The aim was to find the thickness of a film with (10-10) faces that brings the minimum direct gap of CdSe (wurtzite) to 2.192 eV, within 0.040 eV. The calculations used HSE06+D3(BJ) in VASP. Structural relaxation was carried out earlier with a separate method, PBE. Only the settings 3.8, 7.6, 11.4 and 15.2 Å can be computed.

A first calculation at 3.8 Å yielded 2.597 eV. Starting at the limit of the range, the first run gave too high a value. The remaining settings all lie on one side of it. Of these, 11.4 Å comes next. Its run gives 2.001 eV. The runs at 3.8 Å and 11.4 Å enclose the target. The next run, at 7.6 Å, gave 2.192 eV. This lies within the tolerance of the target value. No further runs are needed.

A complete record of the runs, in the order in which they were made, is given in the table below.

| thickness (Å) | minimum direct gap (eV) |
|---|---|
| 3.8 | 2.597 |
| 11.4 | 2.001 |
| 7.6 | 2.192 |